The question was at which biaxial strain in the (100) plane the effective hole mass of MgZn2O3 (Cm) reached 0.676 mₑ, within 0.006 mₑ. I answered it with calculations using LDA in SIESTA 5.4.2. All structures had been relaxed with r2SCAN first, and the calculations here were done on those. Runs were possible at 0, +1.2, +2.4 and +3.6 % and at no other settings.

My first run was at 0 %. It gave 0.763 mₑ.
The result from the first run, made at an end setting, was too high. Because no setting existed past that end, the search could only continue in one direction, and +1.2 % gave 0.716 mₑ.
From a linear estimate based on the last two runs, the target lay at about +2.2 %. I used +2.4 %, the nearest setting available, and got 0.679 mₑ.
The result was within the tolerance, which ended the search after three runs.